Which of 11 films that contain aluminium has a band gap of 1.545 eV, within 0.100 eV? The band gap is calculated with r2SCAN in the unnamed code, one candidate at a time.

For each candidate, the mean nearest-neighbour distance is already known from earlier calculations and is given below.

```
candidate           crystal structure                    film  mean nearest-neighbour distance (Å)
KAlBrF3(100)                        –  7 Å, Br at the surface                                 1.97
Al3As2P(11-20)                   P3m1                   8.0 Å                                 2.38
Al2Ga3SbP4(11-20)                 R3m                   5.9 Å                                 2.37
AlInO3(11-20)                     R3c                   7.8 Å                                 1.90
Al2Pt(100)                     I4/mcm                   9.1 Å                                 2.55
AlGa3As2P2(010)                    Cm                   3.9 Å                                 2.32
ThAl2(11-20)                   P6/mmm                   4.4 Å                                 2.79
Al2GaInSbAs3(010)                  Cm                   4.2 Å                                 2.45
AlInSbAs(11-20)                  P3m1                  13.0 Å                                 2.54
AlBN2(010)                     Pmc2_1                  20.1 Å                                 1.66
Al2Ga3InSb6(10-10)               P31m                  13.1 Å                                 2.66
```

Since earlier results for films that contain aluminium show that those with a larger mean nearest-neighbour distance mostly have a smaller band gap, the mean nearest-neighbour distance of each candidate offered a guide to where its band gap would lie.

The first result is that of Al2Ga3InSb6(10-10): 1.020 eV.

This is too low, so a crystal with a smaller mean nearest-neighbour distance is next: Al2Pt(100), whose mean nearest-neighbour distance is 2.55 Å. It gives 0.000 eV.

Against the rule of thumb, Al2Pt(100) took the result further from the target. The mean nearest-neighbour distance is therefore not all that matters, and the search proceeds. With the value too low, a candidate with a smaller mean nearest-neighbour distance follows. AlGa3As2P2(010), whose mean nearest-neighbour distance is 2.32 Å, gives 2.121 eV.

According to a straight line through the last two results, a mean nearest-neighbour distance of about 2.38 Å should meet the target. The closest of the remaining crystals is Al3As2P(11-20), with 2.38 Å, which gives 1.591 eV.

The search ends here, as this crystal is the one that was looked for.